Calculations with CHGNet 0.3.0 in the chgnet package are used to find the pressure at which the lattice parameter c of ZrCr3N4 (Cmmm) comes to 2.9704 Å, allowing a deviation of 0.0030 Å. It should be understood that results can be obtained solely at 0, 3, 6 and 9 GPa.

At 0 GPa, the starting point, the result is 3.0343 Å. The value obtained so far is too high. Since pressure usually shortens the lattice parameters, the next run is made at 6 GPa, which gives 2.9850 Å. A linear estimate from the last two results places the target near 7.8 GPa. The run is therefore made at 9 GPa, the closest setting available, and yields 2.9708 Å. It agrees with the target of 2.9704 Å within the tolerance, which concludes the search.